For Ti2Mo2Te7Se (P3m1), the biaxial strain in the (0001) plane is varied until the volume per atom is 23.842 Å³ within 0.040 Å³. Each run is an LDA calculation in SIESTA 5.4.2. Calculations are available at -2.4, -1.6, -0.8 and 0 % and at no other settings.

Run one is at -1.6 % and gives 23.908 Å³. Stretching a crystal usually gives it more volume. With the current value too high, that points to -2.4 %, which gives 23.733 Å³. Neither -2.4 % nor -1.6 % is within the tolerance, although 23.842 Å³ falls between their results and no available setting lies between them. Best: -1.6 %, 23.908 Å³. Interpolating linearly gives about -1.90 %.